**Biaxial strain in the (0001) plane and the volume per atom of In4Te2SeS (P3m1)**

PBE+D3(BJ) calculations in GPAW 26.7.0 locate the biaxial strain in the (0001) plane that gives In4Te2SeS (P3m1) a volume per atom of 31.7 Å³, within 0.1 Å³. The setup permits calculations at -1.5, -0.75, 0, +0.75 and +1.5 % and at no other settings.

At 0 %, the first run yields 31.1 Å³. The current result is too low, and stretching a crystal usually gives it more volume. The search therefore tries +0.75 % next and obtains 31.4 Å³.

A straight line through the last two runs reaches the target at about +1.50 %. The nearest available setting is +1.5 %, which gives 31.7 Å³. This meets the target: +1.5 % gives 31.7 Å³, after three runs.

The table below gives the full sequence of runs, in the order in which we made them.

| strain (%) | volume per atom (Å³) |
|---|---|
| 0 | 31.1 |
| 0.75 | 31.4 |
| 1.5 | 31.7 |